Finding the biaxial strain in the (11-20) plane that gives CoRh (R-3m) a chosen volume per atom

This section asks what biaxial strain in the (11-20) plane brings the volume per atom of CoRh (R-3m) to 13.4 Å³. A tolerance of 0.1 Å³ applies, and the calculations use PW91 in VASP. Runs can be carried out at 0, +1.2, +2.4 and +3.6 %, and at no other setting.

The initial run is made at 0 % and gives 12.8 Å³.

The value so far is too low. It is known that stretching a crystal usually gives it more volume. The next run therefore uses +2.4 %, which gives 13.2 Å³.

Fitting a straight line through the last two runs suggests about +3.6 %. At +3.6 %, the nearest available setting, the value is 13.4 Å³.

This result is within the tolerance. No further run is needed.

The following table summarizes every run in chronological order.

| strain (%) | volume per atom (Å³) |
|---|---|
| 0 | 12.8 |
| 2.4 | 13.2 |
| 3.6 | 13.4 |